At what biaxial strain in the (11-20) plane does the minimum direct gap of MgZnTe2 (P3m1) come to 1.677 eV, within 0.020 eV? This is settled by calculations with HSE06@PBE in GPAW 26.7.0. The crystal structures had been relaxed beforehand with PBEsol. No settings other than 0, +1.5, +3 and +4.5 % were accessible to the calculations.

The initial run at +3 % yields 1.856 eV. This is too high, and a single run does not show which way to go, so a second run is made at 0 %. It gives 2.142 eV. Drawn through the last two runs, a straight line meets the target at about +4.9 %. The next run is at +4.5 %, the nearest setting, and gives 1.679 eV. With this value inside the tolerance, no further runs are needed.